Exercise: at which share of Si replaced by Ge does the lattice parameter a of Si (Ia-3) reach 6.942 Å, within 0.020 Å? Calculations with Tersoff in LAMMPS 22 Jul 2025 answer this. Only the settings 0, 25, 62.5, 87.5 and 100 % can be used for runs.

A first run at 0 % yields 6.644 Å. The first run, at an end of the range, falls short, so the remaining candidates all lie on one side of it. The next, 25 %, yields 6.719 Å.

Drawing a straight line through the last two points puts the target near 99 %. We run the nearest setting, 100 %, and get 6.950 Å. This matches 6.942 Å within the tolerance, which ends the search.